Which of the crystals that contain aluminium has the wanted minimum direct gap

Here the question is which of 10 crystals that contain aluminium gives a minimum direct gap of 4.497 eV. A deviation of 0.200 eV is allowed. The minimum direct gap is calculated candidate by candidate, using r2SCAN in VASP.

The table below shows the mean nearest-neighbour distance for each candidate. These values come from earlier calculations.

| candidate | mean nearest-neighbour distance (Å) |
|---|---|
| BaAlBO3F2 (P-62c) | 1.7290 |
| LiHf2AlO6 (Pmm2) | 1.9586 |
| Y2Sc3Al3N8 (Cm) | 2.0658 |
| AlGaIn6Te8 (Amm2) | 2.8412 |
| ScAl2InSe6 (Cm) | 2.5010 |
| AlN (P4_2/mnm) | 1.8622 |
| LaMgAlO4 (I4mm) | 1.8755 |
| Al2GaInSe6 (Cm) | 2.4264 |
| AlIn7N8 (Pm) | 2.0878 |
| AlGaCdTe2S2 (C2) | 2.4220 |

Earlier results cover crystals that contain aluminium. In them, the minimum direct gap is mostly smaller where the mean nearest-neighbour distance is larger. This helps decide which candidate to try. Start with LiHf2AlO6. The calculation gives 3.159 eV. The result is below the target. A crystal with a smaller mean nearest-neighbour distance is needed. BaAlBO3F2 has a mean nearest-neighbour distance of 1.7290 Å, and it gives 7.364 eV. A linear estimate points to a mean nearest-neighbour distance of roughly 1.8855 Å. Of the remaining crystals, LaMgAlO4 is closest, with 1.8755 Å. The calculation gives 3.475 eV. Use a straight line through the two latest results. It suggests a mean nearest-neighbour distance of about 1.8370 Å. The nearest candidate left is AlN, at 1.8622 Å. It gives 4.537 eV. The value lies within the tolerance. The crystal we wanted has been found.